# Finding a crystal with the wanted maximum zone-centre phonon frequency without LO shift among crystals of space group Imm2

Which of these 15 crystals of space group Imm2 reaches a maximum zone-centre phonon frequency without LO shift of 298 cm⁻¹, within 20 cm⁻¹? We find out by running PET-MAD-S 1.6 in UPET on one candidate after another. The table lists the volume per atom of each candidate, as known from earlier calculations.

| candidate | volume per atom (Å³) |
|---|---|
| V2SeS | 14.4 |
| YAlGaN3 | 10.9 |
| Mg3Te2Se | 31.1 |
| ZnCdHgTe3 | 32.9 |
| GaInBSb3 | 26.7 |
| B3As2P | 13.0 |
| Al2SbAs2P | 25.4 |
| In3As2P | 27.5 |
| Be4PbSe4S | 19.9 |
| Al2Ga2InP5 | 21.4 |
| In2BSb2As | 26.2 |
| Al2Ga2InAs5 | 23.9 |
| Al2Ga2InN5 | 11.7 |
| Nb2AsP | 16.8 |
| Ga3SbAsP | 23.8 |

Earlier results for crystals of space group Imm2 show that those with a larger volume per atom mostly have a lower maximum zone-centre phonon frequency without LO shift. We use this to guide the choice. We begin with V2SeS, which gives 339 cm⁻¹. Above the target, so we choose Nb2AsP, whose volume per atom of 16.8 Å³ is larger, and obtain 346 cm⁻¹. Nb2AsP does not follow the rule of thumb, as its result lies further from the target. So the volume per atom alone does not settle it, and we continue. Since the result is above the target, we pick Be4PbSe4S, with a larger volume per atom of 19.9 Å³. Result: 589 cm⁻¹. For Be4PbSe4S, the value went the wrong way despite the rule of thumb. Clearly the volume per atom does not decide everything, and the search continues. Since the result is above the target, we pick Mg3Te2Se, with a larger volume per atom of 31.1 Å³. Result: 286 cm⁻¹. This is the crystal we were looking for, found after four runs.